**Strain along [0001] under uniaxial stress and the volume per atom of Zn2TeS (R3m)**

The aim was to find the strain along [0001] under uniaxial stress at which the volume per atom of Zn2TeS (R3m) reached 23.164 Å³, within 0.007 Å³. Each run was an LDA calculation in SIESTA. No runs were possible at settings other than -1.5, -1, -0.5 and 0 %.

The search began at 0 %, which gave 23.213 Å³.

The value so far was too high. Since stretching a crystal usually gives it more volume, the next run used −1 %, which gave 23.113 Å³.

A linear estimate from the last two runs put the target at about −0.49 %, so the next run was at −0.5 %, the closest setting available. It gave 23.163 Å³.

This met the target within the tolerance. In all, three runs were made.